We want the strain along [110] under uniaxial stress at which Ta3Mo3N4 (P4mm) has a volume per atom of 11.620 Å³, to within 0.006 Å³, and we find it with r2SCAN calculations in the unnamed code. Only -0.5, 0, +0.5 and +1 % are available as settings for the runs.

The search opens at 0 %, with a result of 11.576 Å³. Physics gives a clear hint here, since stretching a crystal usually gives it more volume. As the value so far is too low, the next step is +1 %, which yields 11.640 Å³. The last two runs, joined by a straight line, reach the target at roughly +0.69 %. So the next run is at +0.5 %, the nearest setting available, giving 11.608 Å³. Neither +0.5 % nor +1 % works. These neighbouring settings give results on either side of the target of 11.620 Å³, but both fall outside the tolerance. The best we can do is +0.5 %, which gives 11.608 Å³, while a straight line between the two results crosses the target at about +0.69 %.

For reference, here are all the runs, in the order they were carried out.

| strain (%) | volume per atom (Å³) |
|---|---|
| 0 | 11.576 |
| 1 | 11.640 |
| 0.5 | 11.608 |